Task: among 8 crystals of space group I4/mmm, find one with a volume per atom of 19.69 Å³, within 0.50 Å³. I compute one candidate at a time, using PBEsol in VASP 6.6.1. I already have the mean atomic mass for each candidate. It is listed here:

| candidate | mean atomic mass (u) |
|---|---|
| Be3C | 9.76 |
| CaPd2As2 | 80.55 |
| CuO | 39.77 |
| H4NF | 6.17 |
| Li3TaO4 | 33.22 |
| BaPd2As2 | 100.00 |
| As | 74.92 |
| LaNi2P2 | 63.65 |

Earlier results for crystals of space group I4/mmm show that those with a higher mean atomic mass mostly have a larger volume per atom. I use this to choose candidates.

First candidate: H4NF. Result: 4.69 Å³. That is below the target. Next is CaPd2As2, with a higher mean atomic mass of 80.55 u. Result: 18.58 Å³. Too low a result was obtained, and the next candidate, BaPd2As2, was picked for its higher mean atomic mass of 100.00 u. Its result is 20.78 Å³. The search did not find the crystal. I expect its mean atomic mass to be between 80.55 u and 100.00 u, given the results so far and the rule that guided the search. No untried candidate lies in that window. The nearest was BaPd2As2, at 20.78 Å³.